For Ca3SnO (Pm-3m), the biaxial strain in the (001) plane is sought that yields a strain normal to the plane of -0.76 %, with a tolerance of 0.08 %. Answers are obtained from PBEsol calculations carried out with SIESTA 5.4.2. Calculations could be carried out only at -1.5, -0.75, +0.75 and +1.5 %.

We begin at +0.75 %, which gives -0.40 %. The current value is too high. As a crystal that is stretched in a plane usually gets thinner across it, the appropriate next setting is +1.5 %, for which the calculation returned -0.74 %. The result agrees with the target of -0.76 % within the tolerance, which concludes the search.